We search among 12 crystals of space group C2/m for a crystal with a Debye temperature of 694.0 K, within 10.0 K. We calculate the Debye temperature for one candidate at a time with PET-OMat-S in UPET 0.3.1.

The candidates and their known mean atomic mass are as follows.

```
candidate    mean atomic mass (u)
Sc3Ga2N5                     34.4
TiW4                        156.6
Zr4CN3                       52.4
Nb4VN5                       49.3
CoCu2                        62.0
AlAuC2N4                     38.0
W5Mo3N8                      82.4
ZrHfTiN3                     59.9
HfW2Si6                      79.4
Mn3CrCo4Ge4                  61.9
ScAlSb2O6                    41.1
Ge3Pb                       106.3
```

The choice of candidates follows a trend seen in earlier results for crystals of space group C2/m. In these, a higher mean atomic mass usually comes with a lower Debye temperature. Our first calculation, for Mn3CrCo4Ge4, gives 389.6 K. Since the result is too low, the next candidate has a lower mean atomic mass. Sc3Ga2N5 (34.4 u) gives 700.8 K. This crystal is therefore the one we look for, and the search ends.